## Screening crystals that contain tin by effective hole mass

Which of 11 crystals that contain tin gives an effective hole mass of 0.58 mₑ? We accept results within 0.02 mₑ. Calculations use GLLB-SC in GPAW, one candidate at a time. Before these calculations, all structures had been relaxed with r2SCAN+D3(BJ).

The table below shows the band gap for each candidate. These values come from earlier calculations.

| candidate | band gap (eV) |
|---|---|
| GeSnSe3S (P3m1) | 0.4 |
| PtSn2S6 (C2/m) | 2.1 |
| HfPtSnS6 (Cm) | 2.0 |
| SiSn3Se4S4 (P-3m1) | 1.1 |
| ZrSn2Se3S3 (Cm) | 1.1 |
| GeSnSe2S2 (C2/m) | 0.7 |
| TiSn3Se4S4 (P-3m1) | 0.9 |
| Sn3Se4S2 (P-1) | 1.6 |
| PtSnSe2S2 (P2/m) | 1.2 |
| SnSeS (Pc) | 2.6 |
| HfSn4Se10 (P-3m1) | 1.2 |

Earlier results for crystals that contain tin show a trend. Those with a larger band gap mostly have a larger effective hole mass. We use this to guide the choice.

1. For GeSnSe3S, the first candidate, we get 0.47 mₑ.
2. Too low. We move to a larger band gap and try GeSnSe2S2 (0.7 eV). The result is 0.50 mₑ.
3. A linear estimate from the last two points suggests a band gap near 1.5 eV. The closest remaining crystal is Sn3Se4S2, at 1.6 eV. The result is 0.99 mₑ.
4. From a linear estimate, the target sits at a band gap of about 0.8 eV. TiSn3Se4S4 (0.9 eV) is the closest candidate left. We get 0.57 mₑ.

This is the crystal the search was after. It took four runs to find it.